This search looked for a crystal among 9 films that contain gallium with a surface energy of 0.56 J/m², within 0.02 J/m². The surface energy was computed one candidate at a time, with CHGNet 0.3.0 in the chgnet package.

Before the search, the mean nearest-neighbour distance of each candidate was collected from earlier calculations:

| candidate | crystal structure | film | mean nearest-neighbour distance (Å) |
|---|---|---|---|
| GaIn4As5(100) | Imm2 | 6.5 Å | 2.566 |
| GaCuO2(11-20) | R-3m | 8.9 Å | 1.883 |
| MgAlGaO4(11-20) | R3m | 4.7 Å | 1.840 |
| GaInSbAs(11-20) | P3m1 | 6.6 Å | 2.547 |
| Ga2S3(010) | Cc | 6.4 Å | 2.257 |
| GaP(001) | rock salt | 10.2 Å | 2.467 |
| Ga2In3As5(100) | I-4m2 | 6.4 Å | 2.549 |
| V4GaS8(001) | F-43m | 9.6 Å | 2.273 |
| BaLaGaO4(100) | I4mm | 4.0 Å | 2.158 |

For films that contain gallium, earlier results had shown that a larger mean nearest-neighbour distance mostly went with a lower surface energy. The next candidate was chosen with this in mind.

The search began with GaP(001). Its surface energy came out as 0.01 J/m².

Because the result was too low, the search turned to a smaller mean nearest-neighbour distance. MgAlGaO4(11-20), with a mean nearest-neighbour distance of 1.840 Å, gave 0.62 J/m².

A linear estimate based on the last two results gave a mean nearest-neighbour distance of about 1.902 Å. The closest remaining candidate, GaCuO2(11-20) at 1.883 Å, gave 0.59 J/m².

This was too high, so a crystal with a larger mean nearest-neighbour distance was chosen next: BaLaGaO4(100), whose mean nearest-neighbour distance was 2.158 Å. It gave 0.55 J/m².

This matched the target of 0.56 J/m², and the search was stopped.